Among 9 crystals that contain platinum, the workflow searches for one with a longitudinal speed of sound of 5.22 km/s within 0.09 km/s. The longitudinal speed of sound is obtained from SevenNet-l3i5 calculations in SevenNet 0.13.0, one candidate at a time.

For all candidates, the mean atomic mass is available before the search begins. The values are as follows.

| candidate | structure | mean atomic mass (u) |
|---|---|---|
| LaZnPt4 | Cmmm | 164 |
| NiPtSi | P6_3/mmc | 94 |
| Pt2SiGe3 | Pn-3m | 106 |
| Cu2PdPt | C2/m | 107 |
| V6FePt | Pm-3 | 70 |
| Pd2PtRuSi4 | Pm | 78 |
| Al5Ni2Cu2Pt | P3m1 | 57 |
| AuPt | R-3m | 196 |
| PtSi5SnC5 | P3m1 | 43 |

Earlier results for crystals that contain platinum show that those with a higher mean atomic mass mostly have a lower longitudinal speed of sound. The next candidate is chosen with this in mind.

Starting with LaZnPt4, the calculated longitudinal speed of sound is 3.69 km/s.

The result is below the target. The search therefore moves to a crystal with a lower mean atomic mass, NiPtSi (94 u), which gives 4.99 km/s.

The last two results, joined by a straight line, meet the target at a mean atomic mass of about 82 u. Of the remaining crystals, Pd2PtRuSi4 (78 u) is closest. It gives 5.15 km/s.

This crystal is the one that was looked for, so the search ends here.